We look for the pressure at which ZnSnSb2 (I-42d) has a mean nearest-neighbour distance of 2.72 Å, within 0.01 Å. All runs use optB88-vdW in SIESTA. Only the settings 0, 1, 2 and 4 GPa are available for runs.

At 2 GPa, the first run gives 2.68 Å. The value so far is too low. Since pressure usually brings the atoms closer together, the next run used 1 GPa, which gave 2.70 Å. The last two runs, joined by a straight line, point to about 0.0 GPa. The nearest setting available is 0 GPa, which gives 2.72 Å. That lies within tolerance of the target of 2.72 Å. The search ends after three runs.